### Target Debye temperature within a set of crystals that contain sulfur

The task is to find, among 13 crystals that contain sulfur, one with a Debye temperature of 461.37 K within 6.00 K. The Debye temperature is calculated with PBE in the unnamed plane-wave code, candidate by candidate.

Earlier calculations give the following volume per atom for the candidates:

\begin{tabular}{lrr}
\hline
candidate & structure & volume per atom (Å³) \\
\hline
Ge2SeS & R-3m & 21.351 \\
CdZnS2 & R3m & 23.004 \\
Sn2SeS & R-3m & 26.328 \\
Zn3TeS2 & I-4m2 & 23.047 \\
Zn2CrAl3S8 & R-3m & 18.239 \\
Cr3AlCd2S8 & R-3m & 19.637 \\
NaLaSO & P4/nmm & 20.162 \\
Ti2Pb2SO5 & Amm2 & 15.995 \\
Li2MgSiS4 & Pmn2\_1 & 20.505 \\
BaS2 & C2/c & 29.959 \\
CdCu3SeS3 & Amm2 & 20.214 \\
Pb2SeS & R-3m & 28.550 \\
CeS & rock salt & 22.997 \\
\hline
\end{tabular}

The choice is guided by earlier results for crystals that contain sulfur: there, a larger volume per atom mostly means a lower Debye temperature. The first calculation, for Zn3TeS2, gives 287.24 K. Below target. The next candidate, Zn2CrAl3S8, has a smaller volume per atom of 18.239 Å³ and gives 460.95 K. The target of 461.37 K is met, and the search ends with this crystal.